The aim is to find, among 13 crystals that contain copper, one with a maximum zone-centre phonon frequency without LO shift of 130.0 cm⁻¹ to within 30.0 cm⁻¹. Candidates are calculated one after another using SevenNet-l3i5+D3(BJ) in SevenNet. Values of the bulk modulus, taken from earlier calculations, are shown for every candidate in the table.

| candidate | bulk modulus (GPa) |
|---|---|
| AlInCu2O4 (Imm2) | 158 |
| AlInCu2Te4 (I-4) | 54 |
| ScAlCu2O4 (C2/m) | 156 |
| ScGaCu2O4 (C2/m) | 147 |
| GaInCu2O4 (P-6m2) | 149 |
| ScAlCu2O4 (P-3m1) | 156 |
| ScGaCu2O4 (P-3m1) | 155 |
| LaAlCu2O4 (C2/m) | 118 |
| CeCuSiH (P-3m1) | 110 |
| Ga2InCuO4 (P-6m2) | 122 |
| CuAgI2 (P3m1) | 36 |
| CeCuSnH (P-3m1) | 85 |
| InCu2BSe4 (I-4) | 70 |

Guided by earlier results for crystals that contain copper, in which a higher bulk modulus mostly came with a higher maximum zone-centre phonon frequency without LO shift, the search picks its candidates accordingly. The first candidate is AlInCu2Te4, with a calculated maximum zone-centre phonon frequency without LO shift of 303.1 cm⁻¹. This is too high, so a crystal with a lower bulk modulus comes next: CuAgI2, whose bulk modulus is 36 GPa. It gives 147.0 cm⁻¹. Since its value falls within the tolerance, this crystal is the one sought.